The aim is to find the strain along [1-100] under uniaxial stress at which InSe (P6_3/mmc) has a band gap of 1.34 eV, within 0.01 eV. Each run is an HSE06+D3 calculation in VASP 6.6.1. Only -1, 0, +1 and +2 % are possible as settings for the runs.

Starting at 0 %, the calculation gives 1.28 eV. Too low so far. To learn the direction, a second run is made at +2 %, giving 1.11 eV. A linear estimate from the last two runs points to about −0.7 %. The closest setting on offer is −1 %. It gives 1.34 eV. That meets the target within the tolerance, so the search finishes with three runs.